I searched 9 films with (110) faces for one with an ionisation energy of 5.82 eV, allowing 0.04 eV either way. The ionisation energy of each candidate came from a separate PBE+D3 calculation in SIESTA. Earlier calculations give the mean nearest-neighbour distance for every candidate, listed here:

```
candidate      crystal structure                     film  mean nearest-neighbour distance (Å)
Zn5Se3O2(110)                  –   10 Å, O at the surface                                 2.20
CdS(110)             zinc blende                   12.4 Å                                 2.51
Zn5Se3S2(110)                  –   10 Å, S at the surface                                 2.38
AlN(110)             zinc blende                    6.2 Å                                 1.84
InSb(110)            zinc blende                   11.7 Å                                 2.86
CsF(110)               rock salt                    4.3 Å                                 2.74
ZnSe(110)                      –  10 Å, Se at the surface                                 2.44
CdO(110)             zinc blende                   10.9 Å                                 2.18
CsKF2(110)                P4/mmm                   11.7 Å                                 2.77
```

Earlier results for films with (110) faces show that those with a larger mean nearest-neighbour distance mostly have a lower ionisation energy. That gives a sensible way to choose which candidate to try.

Starting with InSb(110), the calculated ionisation energy is 4.39 eV. Since the value falls short, the next candidate is AlN(110), whose mean nearest-neighbour distance of 1.84 Å is smaller. The result is 5.80 eV. This crystal is the answer, since its result is within the tolerance of the target.